The task is to find, among 14 crystals of three elements, one whose minimum direct gap is 6.207 eV to within 0.200 eV. Each candidate is calculated separately with TASK in VASP 6.6.1. All crystal structures had first been relaxed with HSE06+D3, and the calculations start from these.

Below, each candidate is listed with its mean atomic mass, which is known beforehand.

| candidate | structure | mean atomic mass (u) |
|---|---|---|
| SeCO | R3m | 35.7 |
| ScNbF8 | Amm2 | 29.0 |
| Sb2TeSe2 | R-3m | 105.8 |
| NbInF8 | Amm2 | 36.0 |
| H7C11N | P2_1/c | 8.1 |
| ZnH6C2 | P2_1/c | 10.6 |
| Te6H2C7 | P-1 | 56.8 |
| H3SeC4 | P2_1/c | 16.3 |
| In2TeSe | P-3m1 | 109.1 |
| GaBN2 | P-6m2 | 27.1 |
| Al2Si4O11 | P-1 | 20.1 |
| NbAlF8 | Amm2 | 27.2 |
| La2Te2S | R-3m | 113.0 |
| H3CF | P2_1/c | 6.8 |

In crystals of three elements, as earlier results show, the minimum direct gap is mostly smaller where the mean atomic mass is higher. This points to which candidate to take.

First, Sb2TeSe2 is calculated. The result is 1.007 eV.

Since the value is too low, we choose ScNbF8, whose mean atomic mass is lower, at 29.0 u. Its result is 5.465 eV.

From a straight line through the two latest results, we expect the target near a mean atomic mass of 16.2 u. The nearest remaining candidate is H3SeC4, with 16.3 u, which gives 3.039 eV.

For H3SeC4, the value went the wrong way, contrary to the rule of thumb. The mean atomic mass clearly does not decide everything, and we go on. To bring the value up, we pick a crystal whose mean atomic mass is lower: H3CF, at 6.8 u. The result is 9.823 eV.

A linear estimate based on the last two results points to a mean atomic mass of about 11.9 u. We take ZnH6C2, whose mean atomic mass of 10.6 u is closest among those left, and get 6.335 eV.

This is the crystal we were looking for, so the search ends here.